For Ga4InAs2P3 (R3m), what biaxial strain in the (10-10) plane gives a strain normal to the plane of 1.5 % within 0.2 %? Calculations with MACE-MPA-0+D3(BJ), done in MACE, will tell us. Only a fixed set of settings is available for the runs, namely -2, -1, +1 and +2 %.

A first run at -1 % returns 0.8 %. The result so far is too low. Since a crystal that is stretched in a plane usually gets thinner across it, the next setting should lie on the side that corrects this, so we ran -2 %, which gave 1.6 %. That is close enough to the target of 1.5 %, and no further runs were needed. In total the search took two runs. To reach 1.5 % exactly, one would need about -1.88 %, as interpolation between the runs shows.